At what pressure would the minimum optical phonon frequency of Li5BrCl4 (I4/mmm) reach 75.5 cm⁻¹, within 0.7 cm⁻¹? Calculations with PBEsol in the unnamed plane-wave code were used to find out. Only a fixed set of settings was available for the simulations: 0, 4, 8, 12 and 16 GPa.

At 0 GPa, the starting point, the result was 64.1 cm⁻¹.
Since the first run, at one end of the settings, had landed too low, the remaining candidates all lay on one side of it. The calculation at 4 GPa followed and returned 68.8 cm⁻¹.
Drawing a straight line through the two latest results suggested about 9.7 GPa. The nearest setting, 8 GPa, gave 72.4 cm⁻¹.
A straight line through the last two runs reached the target at about 11.4 GPa. The nearest available setting was 12 GPa, which gave 75.5 cm⁻¹.
That settled it. The result lay within the tolerance, and four runs had been enough.